## Search over biaxial strain in the (0001) plane for a target volume per atom in Hf2Se3S (P-3m1)

To find the biaxial strain in the (0001) plane at which the volume per atom of Hf2Se3S (P-3m1) comes to 24.259 Å³ within 0.080 Å³, we ran PBE+D3(BJ) calculations in VASP. Calculations could be set up at -2, -1, 0, +1 and +2 % and at no other settings.

At +1 %, the first calculation gave 23.905 Å³. Because stretching a crystal usually gives it more volume and the last result was too low, the next setting followed directly: +2 %. Its run gave 24.276 Å³. This was within the tolerance, so the search ended after two runs. Interpolating between the runs put the exact value of 24.259 Å³ at about +1.95 %.